A crystal with the chosen change in volume per atom among indium-doped crystals that contain nitrogen

Goal: a change in volume per atom of 4.94 %, within 0.10 %, among 12 indium-doped crystals that contain nitrogen. The change in volume per atom comes from SevenNet-l3i5 calculations in SevenNet, one candidate at a time. Earlier calculations provide the distance to the site's neighbours for all candidates, listed here.

```
candidate,crystal structure,defect,mean distance to neighbours (Å)
Zr3SiGe2N8,Imm2,"In-doped, cell of 28 atoms",2.26
SiGe4SnN8,I-4,"In-doped, cell of 28 atoms",2.13
CrMo3N4,P-3m1,"In-doped, cell of 32 atoms",2.26
Si3Ge3N8,Imm2,"In-doped, cell of 28 atoms",2.07
Hf3Si3N8,R3,"In-doped, cell of 28 atoms",2.21
AlN,rock salt,"In-doped, cell of 54 atoms",2.17
Si3Sn3N8,P-6,"In-doped, cell of 28 atoms",2.11
HfGe5N8,I-4,"In-doped, cell of 28 atoms",2.16
Ge2SiN4,I-42d,"In-doped, cell of 28 atoms",2.11
NbMoN2,P-3m1,"In-doped, cell of 32 atoms",2.44
ZnSiN2,P3m1,"In-doped, cell of 36 atoms",2.10
TaMo3N4,P-3m1,"In-doped, cell of 32 atoms",2.34
```

For indium-doped crystals that contain nitrogen, earlier results suggest that a larger distance to the site's neighbours mostly goes with a smaller change in volume per atom, and the choice of candidates follows this. I start with In-doped Hf3Si3N8, which gives 2.51 %. Since the value is too low, a smaller distance to the site's neighbours is needed. In-doped Si3Ge3N8 has 2.07 Å and gives 4.89 %. This is the crystal that was looked for, so the search ends here.